## Finding a target density among crystals of space group R3

Target: a density of 4.895 g/cm³, within 0.200 g/cm³. Candidates: 15 crystals of space group R3. Method: PBEsol in the unnamed code, one calculation at a time.

The mean atomic mass of each candidate is already known:

| candidate | mean atomic mass (u) |
|---|---|
| TiNiBi2Te6 | 129.0 |
| Si7Ge | 33.7 |
| Mg2TiSnO6 | 31.1 |
| Li7BiO6 | 25.3 |
| TiNiBi2Se6 | 99.8 |
| YAlIn2O6 | 44.2 |
| LaSc2GaO6 | 39.5 |
| TiNiBi2S6 | 71.7 |
| LaSc2RuO6 | 42.6 |
| ScGa2InO6 | 39.5 |
| MgZn3Cd2O6 | 45.1 |
| Mg2CdCo3O6 | 36.2 |
| Al3Co4Si | 43.1 |
| Al4NiPt3 | 94.0 |
| Ru4Te5Se3 | 106.6 |

Earlier results for crystals of space group R3 show a trend. Those with a higher mean atomic mass mostly have a higher density. This guides the choice.

Al4NiPt3 is calculated first. It gives 11.230 g/cm³.

Since the result is too high, the next candidate has a lower mean atomic mass. This is Li7BiO6, with 25.3 u. Its result: 4.271 g/cm³.

From the last two results, a straight line gives a mean atomic mass of about 31.5 u. The candidate Mg2TiSnO6, at 31.1 u, is nearest. It gives 4.792 g/cm³.

This is the crystal that was sought.